**Biaxial strain in the (001) plane required for a given volume per atom of Sr2RuSnO6 (I4/m)**

Target: a volume per atom of 13.459 Å³ for Sr2RuSnO6 (I4/m), within 0.040 Å³. Variable: biaxial strain in the (001) plane. Method: MACE-MPA-0 in MACE. The settings at which a run can be performed are -1.5, 0, +1.5 and +3 %, and no intermediate values are available.

The search starts at 0 %, which gives 13.238 Å³. The current value is too low. Since stretching a crystal usually gives it more volume, the next run moves to +1.5 %, which gives 13.474 Å³.

This is within the tolerance of the target, and the search stops after two runs. Interpolated between the calculated points, exactly 13.459 Å³ lies at about +1.40 %.